The question here is at which pressure the volume per atom of Ti2TaPdSi4 (Pmmm) reaches 14.37 Å³, within 0.07 Å³, and we answer it with PBEsol calculations in VASP 6.6.1. Because runs can only be done at 0, 5, 10 and 20 GPa, the question has to be settled at one of these settings.

Starting from 5 GPa, the result is 13.99 Å³.
Our current value is too low. Physics points the way here: pressure lowers the volume per atom. Following that, we moved to 0 GPa and obtained 14.42 Å³.
This meets the tolerance, and the search is finished.
An interpolation between the runs places the exact value of 14.37 Å³ at about 0.58 GPa.